Which of 10 crystals of the NiAs type that contain germanium has a lattice parameter c of 6.17 Å within 0.10 Å? Candidates calculated in turn with PBEsol using GPAW 26.7.0. Mean atomic mass of each candidate, already known:

| candidate | mean atomic mass (u) |
|---|---|
| GePb | 139.9 |
| NiGe | 65.7 |
| GeTe | 100.1 |
| CoGe | 65.8 |
| RuGe | 86.8 |
| SiGe | 50.4 |
| GeSn | 95.7 |
| InGe | 93.7 |
| GeC | 42.3 |
| TaGe | 126.8 |

The choice of candidates relies on earlier results for crystals of the NiAs type that contain germanium, in which a higher mean atomic mass has mostly come with a larger lattice parameter c.

1. The first candidate, RuGe, gives 6.01 Å.
2. Below target, so higher mean atomic mass next: InGe, mean atomic mass 93.7 u, gives 6.14 Å.

This crystal fits. No further candidates checked.